MgZn3O4 (I-42m): biaxial strain in the (100) plane required for a given density

Problem: at which biaxial strain in the (100) plane does the density of MgZn3O4 (I-42m) reach 4.90 g/cm³, within 0.01 g/cm³? Calculations with PBE in the unnamed code answer this. Admissible settings: -3, -1.5, 0, +1.5 and +3 %. No intermediate values can be computed.

The first run, at 0 %, gives 4.81 g/cm³. The last result is too low, and stretching a crystal usually lowers its density. Accordingly, -1.5 % is tried next. It yields 4.85 g/cm³.

The linear estimate from the last two runs is about -3.4 %. The next run is at the nearest setting, -3 %, and gives 4.91 g/cm³. The result lies within the tolerance, and the search stops here, after three runs.